This search looked for a crystal among 12 crystals of space group I-4m2 whose mean nearest-neighbour distance was 2.6642 Å to within 0.0300 Å. Each candidate was calculated separately with PET-OMAD-S in UPET 0.3.1. Values of mean atomic mass, available in advance for all candidates, are listed here.

```
candidate	mean atomic mass (u)
Ca4SbBr2N	57.0
GeBiAsTe4	123.8
In2BP3	55.6
ZrSi4Ge5	56.7
In3SbP2	88.0
Cd5SeS4	76.9
AlIn6As7	88.6
Cd3Te2S	104.1
KLiZnS2	35.1
HfNbO4	55.9
BaSrSi4	56.2
AlB2N3	15.1
```

Earlier results for crystals of space group I-4m2 showed that those with a higher mean atomic mass mostly had a larger mean nearest-neighbour distance. This guided the choice of candidates.

The first calculation, for Cd5SeS4, gave 2.5367 Å.

To bring the value up toward the target, In3SbP2 was taken next for its higher mean atomic mass of 88.0 u. The result was 2.6063 Å.

A straight line through the last two results put the target at a mean atomic mass of about 97.2 u. Of the remaining candidates, Cd3Te2S came nearest, with 104.1 u, and it gave 2.6825 Å.

This crystal was accepted as the one sought, which ended the search.